Here the task is to pick, out of 14 films that contain tungsten, one whose surface energy is 2.911 J/m², within 0.100 J/m². Each candidate is run separately with SevenNet-l3i5 in SevenNet.

For each candidate, the mean nearest-neighbour distance is available from earlier calculations:

```
candidate      crystal structure    film  mean nearest-neighbour distance (Å)
CrW2MoN4(010)                 Cm   7.1 Å                               2.0334
ZrWN2(11-20)               P-6m2   7.3 Å                               2.0439
Ti2NbWO8(001)               Immm   6.8 Å                               1.9031
W2Mo(100)                   C2/m   9.5 Å                               2.6992
TiW(100)                    Cmmm   6.3 Å                               2.6260
TaWN2(11-20)                P3m1   7.6 Å                               1.9833
TiW2(001)                   Fmmm  20.0 Å                               2.6886
WMo2(110)                 I4/mmm   4.4 Å                               2.6570
WSi2(001)                 I4/mmm  15.6 Å                               2.6315
WMoN2(100)                  Imm2   7.1 Å                               2.1125
NbW(010)                    Cmme   9.1 Å                               2.7158
VWSi4(110)                  C2/m   5.9 Å                               2.4933
ZnWO4(001)                  P2/c   5.0 Å                               1.8308
ReW2(001)                   Fmmm   6.6 Å                               2.6749
```

Earlier results for films that contain tungsten show that those with a larger mean nearest-neighbour distance mostly have a higher surface energy, which helps guide the choice.

1. Starting with ReW2(001), the result is 3.201 J/m².
2. That is too high, so a crystal with a smaller mean nearest-neighbour distance comes next: TiW(100), whose mean nearest-neighbour distance is 2.6260 Å. It gives 2.892 J/m².

Close enough: this is the crystal that was wanted.